For SnO2 (rutile) I look for the biaxial strain in the (001) plane that brings the band gap to 2.606 eV, give or take 0.020 eV, using HSE06@PBE in GPAW 26.7.0. The geometries come from an earlier relaxation with PBEsol. The settings available to me are -1.5, 0, +1.5 and +3 %, and no others.

I start at 0 %, which gives 2.751 eV. Too high, and the direction is unknown after one run. Second run at +1.5 %: 2.598 eV. Done: +1.5 % gives 2.598 eV, close enough to 2.606 eV. Total: two runs.